Which of 11 crystals of three elements has a minimum direct gap of 2.513 eV, within 0.300 eV? The minimum direct gap is calculated with G0W0@HSE06 in VASP, one candidate at a time. Prior to these calculations, all structures were relaxed using HSE06. Known values of the mean atomic mass are given for all candidates in the following table.

```json
[
  {"candidate": "GaAuS2 (I-42d)", "mean atomic mass (u)": 82.7},
  {"candidate": "SiC2N4 (Pn-3m)", "mean atomic mass (u)": 15.4},
  {"candidate": "TiSiO4 (F-43m)", "mean atomic mass (u)": 23.3},
  {"candidate": "TiPbS3 (P4mm)", "mean atomic mass (u)": 70.2},
  {"candidate": "Al3GaP4 (Amm2)", "mean atomic mass (u)": 34.3},
  {"candidate": "CaAg2S2 (P-3m1)", "mean atomic mass (u)": 64.0},
  {"candidate": "TiGeO4 (I-4)", "mean atomic mass (u)": 30.7},
  {"candidate": "InAgSe2 (I-42d)", "mean atomic mass (u)": 95.2},
  {"candidate": "Al3BP4 (Amm2)", "mean atomic mass (u)": 27.0},
  {"candidate": "W3MoO12 (I4mm)", "mean atomic mass (u)": 52.5},
  {"candidate": "Ga2TeSe (Ima2)", "mean atomic mass (u)": 86.5}
]
```

Among crystals of three elements, those with a higher mean atomic mass have mostly been found to have a smaller minimum direct gap. The choice is guided accordingly.

Starting with Ga2TeSe, the result is 0.655 eV. Since the result is too low, a lower mean atomic mass is required. The candidate TiPbS3 (70.2 u) gives 1.821 eV. By a straight line through the last two points, the target lies near a mean atomic mass of 60.5 u. CaAg2S2, with 64.0 u, comes closest and gives 2.116 eV. A straight line through the last two results puts the target at a mean atomic mass of about 55.7 u. Of the remaining candidates, W3MoO12 comes nearest (52.5 u) and gives 1.444 eV. With W3MoO12, the distance to the target increases, so the mean atomic mass cannot be the only relevant quantity. The search is carried on. As the value lies below the target, Al3GaP4 is selected, having a lower mean atomic mass of 34.3 u. It gives 2.604 eV. This crystal is accordingly taken as the one that was looked for, and no further crystals are examined.